We are looking for a crystal among 12 crystals that contain gallium with a formation energy of −0.6137 eV/atom, give or take 0.0600 eV/atom. Each candidate is calculated in turn with SevenNet-l3i5 in SevenNet.

The table below lists the mean nearest-neighbour distance for each candidate, as found in earlier calculations.

| candidate | mean nearest-neighbour distance (Å) |
|---|---|
| Ga2CO (P3m1) | 1.98 |
| SrTiGa2O6 (R32) | 1.94 |
| GaAlN2 (P-4m2) | 1.92 |
| Ga2FePt (P4/mmm) | 2.55 |
| Sc4AlGa3In2N10 (Cm) | 2.19 |
| Ga2InBiO6 (R3) | 2.04 |
| Ga4InSb5 (R3m) | 2.70 |
| Ga2In3Sb3As2 (R3m) | 2.70 |
| Sc2GaInS6 (P-3m1) | 2.54 |
| GaPb2BiO6 (Fm-3m) | 2.19 |
| LiGaSeS (I2_12_12_1) | 2.38 |
| AlGaInN3 (P2_1) | 1.96 |

Among crystals that contain gallium, a larger mean nearest-neighbour distance has mostly gone together with a higher formation energy in earlier results, which helps guide the choice here. The first candidate, Ga2CO, gives −0.4885 eV/atom. Too high, so the next candidate should have a smaller mean nearest-neighbour distance. We take GaAlN2 (1.92 Å) and get −0.9752 eV/atom. Drawing a straight line through the last two points, the target should be near a mean nearest-neighbour distance of 1.96 Å. We take AlGaInN3 (1.96 Å), the nearest one left, and get −0.6182 eV/atom. So this crystal matches within the tolerance, and the search stops here.